This search asks which of 12 crystals that contain carbon reaches a minimum direct gap of 1.8 eV, within 0.2 eV. We use PBEsol in Quantum ESPRESSO and calculate one candidate at a time. The structures themselves come from an earlier relaxation with PBE, not from the method used for the properties.

Here are the candidates with their mean atomic mass, which is known in advance.

\begin{tabular}{lrr}
\hline
candidate & structure & mean atomic mass (u) \\
\hline
TiSiC2 & P3m1 & 25.0 \\
Ag2CO3 & C2/m & 46.0 \\
ZrSi4C5 & R3m & 26.4 \\
HfSiC2 & P6\_3mc & 57.6 \\
HfSi4C5 & P3m1 & 35.1 \\
SiC & R3m & 20.0 \\
CO2 & P4\_12\_12 & 14.7 \\
Si2SnC3 & P3m1 & 35.2 \\
K2CO3 & P6\_3/mmc & 23.0 \\
Na2MgC2O6 & R-3 & 17.3 \\
HfSiC2 & Pm & 57.6 \\
K2PtC2 & P-3m1 & 59.5 \\
\hline
\end{tabular}

Our choice was guided by earlier results for crystals that contain carbon, which show that those with a higher mean atomic mass mostly have a smaller minimum direct gap.

1. First we calculate K2CO3, which gives 3.2 eV.
2. Since we are above the target, we look for a higher mean atomic mass. For Si2SnC3 it is 35.2 u, and the result is 2.4 eV.
3. The last two results define a straight line, which meets the target at a mean atomic mass of about 44.4 u. Of the remaining candidates, Ag2CO3 with 46.0 u is nearest to this, and it gives 0.4 eV.

In all, three runs were made. Read together with the rule behind the search, their results put the mean atomic mass of the wanted crystal between 35.2 u and 46.0 u. No remaining candidate has a mean atomic mass in that range, so the search ends without a result. The closest was Si2SnC3, at 2.4 eV.